# On the density of crystals that contain molybdenum and the choice of a crystal with a set value

To find which of 12 crystals that contain molybdenum reaches a density of 6.5 g/cm³ to within 0.1 g/cm³, candidates were calculated in turn using r2SCAN+D3(BJ) as implemented in VASP. The following table lists the candidates with their previously known mean atomic masses.

| candidate | structure | mean atomic mass (u) |
|---|---|---|
| MoTeSe | P-3m1 | 100.8 |
| WMoP2I2 | Pmc2_1 | 99.3 |
| W2Mo2Se5S3 | Cm | 87.6 |
| WMoTe2Se2 | P3m1 | 115.5 |
| Ti2WMoSe8 | P-6m2 | 83.9 |
| Mo2TeSe2S | Pm | 84.9 |
| TaReMo2S8 | P2/m | 68.0 |
| NbMoSe2S2 | Cm | 68.5 |
| WMoSeS3 | P3m1 | 75.8 |
| Ta3MoTe2Se6 | Pmm2 | 114.0 |
| Mo4SeS7 | Cm | 57.3 |
| ZrMo2O8 | P-3m1 | 37.4 |

Earlier results for crystals that contain molybdenum show that those with a higher mean atomic mass mostly have a higher density, and this trend guided the choice.

Starting with WMoTe2Se2, the calculation gives a density of 8.4 g/cm³. The result lies above the target, and the search moves to a lower mean atomic mass. For Ti2WMoSe8 (83.9 u) the calculation yields 6.6 g/cm³. Its result meets the target of 6.5 g/cm³ within the tolerance, which identifies it as the crystal sought.